Matching a chosen formation energy within a set of crystals of space group C2/c

Goal of this workflow: among 10 crystals of space group C2/c, find one whose formation energy is within 0.100 eV/atom of −3.130 eV/atom. The candidates are calculated one at a time in the unnamed code at the PBE level.

Earlier calculations give the volume per atom of all candidates, collected in the following table.

| candidate | volume per atom (Å³) |
|---|---|
| YAuS3 | 23.65 |
| AgAuAs2O6 | 19.29 |
| CaGa4O7 | 14.03 |
| AgAsO3 | 15.86 |
| ScAlO3 | 9.70 |
| ScNbO4 | 11.26 |
| AuSbS3 | 23.62 |
| Hf4Ta2In5 | 21.78 |
| RbBiO2 | 22.92 |
| Zr2PtSnS8 | 23.23 |

For crystals of space group C2/c, earlier calculations suggest that volume per atom and formation energy tend to rise together. The choice of the next candidate follows this trend.

To begin, we calculate AgAuAs2O6 and obtain −0.755 eV/atom. That is too high, so we move to a crystal with a smaller volume per atom: ScAlO3, at 9.70 Å³. It gives −3.148 eV/atom. The result of −3.148 eV/atom for ScAlO3 is within tolerance, and the search ends here after two runs.